For a set of 14 crystals that contain fluorine, the task is to find one with a band gap of 6.6 eV, within 0.3 eV. Candidates are calculated one by one with LAK in VASP.

The table below lists the formation energy of every candidate, taken from earlier calculations.

| candidate | formation energy (eV/atom) |
|---|---|
| CsPbF3 (R3c) | -2.867 |
| BaZnNF (P4/nmm) | -1.734 |
| BaZnSbF (P4/nmm) | -2.017 |
| K2CrF6 (Fm-3m) | -3.034 |
| ThCs2F6 (P-62m) | -4.000 |
| CsKSiF6 (F-43m) | -3.409 |
| SrBIF4 (F-43m) | -2.991 |
| CsSnF3 (R3c) | -2.791 |
| MgAgF3 (cubic perovskite) | -2.965 |
| KSrGeO3F (P-6m2) | -2.392 |
| KBaGeO3F (P-6m2) | -2.380 |
| VClF3 (cubic perovskite) | -2.330 |
| CsPbF3 (cubic perovskite) | -2.897 |
| LaLuF6 (P2/m) | -4.498 |

Earlier results for crystals that contain fluorine show that those with a higher formation energy mostly have a smaller band gap. This was used to guide the choice of the next candidate.

We start with CsPbF3 (cubic perovskite), which gives a band gap of 3.2 eV. Since the value is too low, the next candidate is ThCs2F6, with a lower formation energy of -4.000 eV/atom. Its result is 6.8 eV. The result matches the target of 6.6 eV within the tolerance, so this crystal is the one sought.